## Which of the crystals of 5 elements meets a set mean nearest-neighbour distance

The goal is a mean nearest-neighbour distance of 1.852 Å, within 0.030 Å, among 10 crystals of 5 elements. Each candidate is calculated in turn, using PET-OMat-S in UPET.

The candidates and their known mean atomic masses are as follows.

<table>
<tr><th>candidate</th><th>mean atomic mass (u)</th></tr>
<tr><td>KSrCO3F (P-6m2)</td><td>29.39</td></tr>
<tr><td>SiGe3SnPbN8 (Pm)</td><td>48.85</td></tr>
<tr><td>Sr4Al3GaSi4H4 (P3m1)</td><td>38.60</td></tr>
<tr><td>Sc2Al6Ga3InP12 (P1)</td><td>39.48</td></tr>
<tr><td>BaCaLuAsO6 (P4_2/mmc)</td><td>52.33</td></tr>
<tr><td>Ge2SnPbAs2P2 (Cm)</td><td>85.37</td></tr>
<tr><td>Zn2Hg2Te2SeS (P3m1)</td><td>112.27</td></tr>
<tr><td>Al3Ga2InAs2P4 (Cm)</td><td>50.75</td></tr>
<tr><td>Y2Sc2GaIn2N7 (Imm2)</td><td>47.51</td></tr>
<tr><td>Li2AlGaTe2Se2 (P1)</td><td>65.47</td></tr>
</table>

Among crystals of 5 elements, a higher mean atomic mass has mostly gone with a larger mean nearest-neighbour distance in earlier results, and the search uses this as a guide. The first candidate is Sc2Al6Ga3InP12, with a mean nearest-neighbour distance of 2.398 Å. The value lies above the target. Next is KSrCO3F, whose mean atomic mass of 29.39 u is lower, and it gives 1.848 Å. This crystal is the one sought, so the search ends after two runs.